**Target minimum direct gap for CsPbCl3 (cubic perovskite): search over the biaxial strain in the (001) plane**

This section finds the biaxial strain in the (001) plane that gives CsPbCl3 (cubic perovskite) a minimum direct gap of 1.85 eV. The tolerance is 0.01 eV. PBEsol calculations in VASP are used. The choice of setting is limited to -1, -0.5, 0, +0.5 and +1 %.

A first calculation at 0 % yields 1.83 eV. Too low. A second run at +1 % is needed to see the trend. It gives 1.87 eV. Drawing a straight line through the last two results gives about +0.50 %. At +0.5 %, the nearest setting, the result is 1.85 eV. The target is met within the tolerance, and the search is complete.